### A search over biaxial strain in the (001) plane for the wanted mean nearest-neighbour distance of Ga2O3 (C2/m)

The goal is a mean nearest-neighbour distance of 1.894 Å for Ga2O3 (C2/m), within 0.001 Å. We look for the biaxial strain in the (001) plane that gives it. The runs use PBE in VASP 6.6.1. There are runs at 0, +1, +2 and +3 %. Those are the only settings we can use.

First try: 0 %. That gives 1.890 Å. The value came out too low. What we know is that stretching a crystal usually moves its atoms apart. So +2 % is the sensible next step. It gives 1.899 Å.

From a straight line through the last two runs, the target sits at roughly +0.9 %. Running at +1 %, the closest option, gives 1.894 Å. That result falls inside the tolerance. The search ends here, with three runs in total.